# The density of states near the Fermi level of WMo2SnTe8 (single layer) as the strain along the line at right angles to a shortest lattice vector under uniaxial stress is varied

The aim was a density of states near the Fermi level of 0.481 states/eV per atom for WMo2SnTe8 (single layer), within 0.006 states/eV per atom, by varying the strain along the line at right angles to a shortest lattice vector under uniaxial stress. Calculations used rev-vdW-DF2 in CP2K 2026.2. The structures used here had been relaxed with PBE+D3(BJ). Only 0, +0.75, +1.5 and +2.25 % are available as settings for the runs.

Starting at +2.25 %, we obtain 0.522 states/eV per atom. The result of the first run was too high. That run used a setting at the end of the range, so only one side was left to search. With +0.75 %, the value was 0.466 states/eV per atom.

The linear estimate is +1.15 %. The nearest setting we can use is +1.5 %. It gives 0.494 states/eV per atom. No setting met the tolerance. The target of 0.481 states/eV per atom lies between the results for +0.75 % and +1.5 %, which are neighbouring settings, but neither result is close enough. The closest is +1.5 %, with 0.494 states/eV per atom. A straight line between the two results reaches the target at about +1.15 %.